Calculations with r2SCAN in VASP 6.6.1 are used to find the pressure at which the lattice parameter c of TaNb3As2N2 (Cm) equals 6.541 Å within 0.002 Å. The available settings are 0, 1.5, 3 and 4.5 GPa. No other setting can be run.

The search begins at 0 GPa, with a result of 6.564 Å.

It is known that pressure usually shortens the lattice parameters. Because the current value is too high, the next run used 3 GPa and obtained 6.540 Å. Since the result is within the tolerance, the search ends.